At what pressure does HfSnSO2 (P4/mmm) reach a minimum direct gap of 0.837 eV, to within 0.007 eV? I run r2SCAN calculations in VASP to answer that. The available runs cover 0, 2, 4 and 6 GPa, with nothing in between.

At 6 GPa, the first run comes out at 0.792 eV. A value below the target came from the very first run, which used an extreme setting. Only the settings on the opposite side are left, and 2 GPa is tried next, giving 0.879 eV. From the last two runs, a linear estimate gives about 3.9 GPa. The nearest available setting is 4 GPa, and there I get 0.835 eV. It falls within the tolerance, which ends the search after three runs.